# Determination of the share of Te replaced by S at which MgZnCd2Te4 (I-4) attains a specified effective hole mass

The task is to find the share of Te replaced by S at which MgZnCd2Te4 (I-4) has an effective hole mass of 0.33 mₑ, to within 0.01 mₑ. The answer is sought through PBEsol calculations in GPAW. Calculations are available at the following settings only: 25, 50, 75 and 100 %.

The initial run is made at 50 % and gives 0.28 mₑ.

This is too low, and a single run cannot show which way to move, so a second run is made at 25 %. It gives 0.24 mₑ.

Linear estimation from the last two runs suggests 81 %. Taking the nearest available setting, 75 %, one obtains 0.32 mₑ.

This falls within the tolerance of the target, so the search ends.

The complete sequence of runs is tabulated below.

\begin{tabular}{lr}
\hline
share replaced (\%) & hole mass (mₑ) \\
\hline
50 & 0.28 \\
25 & 0.24 \\
75 & 0.32 \\
\hline
\end{tabular}